## A target longitudinal speed of sound among crystals of space group R3m

This record follows a search through 9 crystals of space group R3m for a longitudinal speed of sound of 3.625 km/s, within 0.200 km/s. Each candidate is calculated in turn with LDA, using VASP. For each candidate, the mean nearest-neighbour distance from earlier calculations is as follows.

| candidate | mean nearest-neighbour distance (Å) |
|---|---|
| CdPbTeSe | 2.9188 |
| Zn3Cd2Se2S3 | 2.3981 |
| ZnGeN2 | 1.8593 |
| Zn3CdSe3S | 2.3831 |
| AlIn4As2P3 | 2.5053 |
| Al2PN | 2.0150 |
| ZnCdTe2 | 2.6491 |
| Be3CdSe3S | 2.2183 |
| ScZnAlO4 | 1.9081 |

The choice is guided by what earlier results show for crystals of space group R3m: where the mean nearest-neighbour distance is larger, the longitudinal speed of sound is mostly lower.

1. The search begins with CdPbTeSe, and the result is 3.366 km/s.
2. Since the value falls short of the target, AlIn4As2P3 was taken next because of its smaller mean nearest-neighbour distance of 2.5053 Å. The result is 4.824 km/s.
3. The value is too high, which points to a larger mean nearest-neighbour distance. The next choice, ZnCdTe2 at 2.6491 Å, yields 3.545 km/s.

This crystal meets the target of 3.625 km/s, and the search stops after three runs.